Candidates: 10 crystals that contain sulfur. Wanted: a volume per atom of 20.543 Å³, allowing 0.300 Å³. Each is calculated in turn with r2SCAN+SOC in the unnamed code. Known mean atomic mass for all candidates:

| candidate | mean atomic mass (u) |
|---|---|
| In2S3 (Imm2) | 65 |
| CuSbS2 (R-3m) | 62 |
| CdS (rock salt) | 72 |
| TaInS2 (P-6m2) | 90 |
| Cu2ZnSnS4 (I-4) | 55 |
| Cd4SeS3 (P3m1) | 78 |
| SrWS4 (I4_1/a) | 67 |
| Zr2S (P6_3/mmc) | 72 |
| CdHgTeS (P3m1) | 118 |
| BeCu2SiSeS3 (Cm) | 42 |

For crystals that contain sulfur, a higher mean atomic mass has mostly gone with a larger volume per atom in earlier results. This guides the choice here. The first crystal calculated is Cd4SeS3, giving 26.209 Å³. That is above the target. Moved to a lower mean atomic mass with Cu2ZnSnS4, at 55 u. Result: 19.818 Å³. From a linear estimate the target should lie at a mean atomic mass of about 58 u. The nearest candidate still untried is CuSbS2, at 62 u, which gives 18.892 Å³. The result for CuSbS2 moved away from the target, against the rule of thumb, so mean atomic mass is not all that counts. Carrying on. Going to a higher mean atomic mass because the value is too low: Zr2S, mean atomic mass 72 u, result 20.439 Å³. This is the crystal sought (target 20.543 Å³). Search stopped after four runs.